# A worked example: pressure and the c-axis Drude plasma energy of NbN (NiAs type)

Our question: at what pressure does the c-axis Drude plasma energy of NbN (NiAs type) reach 3.809 eV, within 0.010 eV? We answer it with PBE calculations in Quantum ESPRESSO 7.5. Our choice is limited to 0, 5, 10, 15 and 20 GPa. Any other setting is outside what we can compute.

Our starting point is 5 GPa. There the value is 3.781 eV. The value is below the target. With a single point we cannot yet see the direction. We try 0 GPa. The result is 3.715 eV.

Wrong direction. The next run is on the other side, at 10 GPa. There the value is 3.843 eV. The search ends without a match. Settings 5 GPa and 10 GPa are neighbours, and the target of 3.809 eV falls between their results. Neither result is close enough. The nearer one is 5 GPa, at 3.781 eV. Drawing a straight line between them, we would expect the target at about 7.3 GPa.